Here we have 11 crystals of space group Imm2, and we want the one whose formation energy is -1.08 eV/atom, within 0.04 eV/atom. We'll compute formation energy candidate by candidate with LDA in GPAW. The table below collects the volume per atom of the candidates, as found in earlier calculations.

| candidate | volume per atom (Å³) |
|---|---|
| Al2GaP3 | 20.1 |
| TaNbP2 | 15.2 |
| MgZn2Te3 | 28.5 |
| Ga2InSb3 | 29.4 |
| Sc2GeTe3Se | 25.7 |
| Ga3AsP2 | 20.8 |
| In3Sb2P | 30.1 |
| BaSrCuO3 | 15.1 |
| BaSrLi2P2 | 22.6 |
| Sc2GeTe2Se2 | 24.6 |
| Ga3Sb2P | 24.9 |

So to pick the next candidate, we lean on what earlier results show for crystals of space group Imm2: those with a larger volume per atom mostly have a higher formation energy.

We start with Ga3AsP2, and its formation energy comes out at -0.36 eV/atom. The value being too high, the search turns to BaSrCuO3, which has a smaller volume per atom (15.1 Å³). Its calculated value is -2.28 eV/atom. Fitting a straight line through the last two results, we'd want a volume per atom of roughly 18.7 Å³. Al2GaP3 comes closest among the rest at 20.1 Å³. It gives -0.53 eV/atom. Too high. Next is TaNbP2, whose volume per atom is smaller at 15.2 Å³, and it gives -1.09 eV/atom. So this is the crystal we were looking for.